## Strain along [110] under uniaxial stress and the transverse strain of CsTlBr3 (cubic perovskite)

For CsTlBr3 (cubic perovskite), which strain along [110] under uniaxial stress gives a transverse strain of −0.46 %, within 0.10 %? Each run is a PBE calculation in VASP 6.6.1. The calculations can be done at -3, -1.5, +1.5 and +3 % and at no other setting.

The first run is at +3 %. It gives −1.01 %. Because a crystal that is stretched in one direction usually shrinks across it and the current value is too low, the next setting to try is −1.5 %. This yields 0.54 %. A straight line through the last two runs reaches the target at about +1.4 %. The nearest available setting is +1.5 %. It gives −0.51 %. The tolerance is met. The search stops here.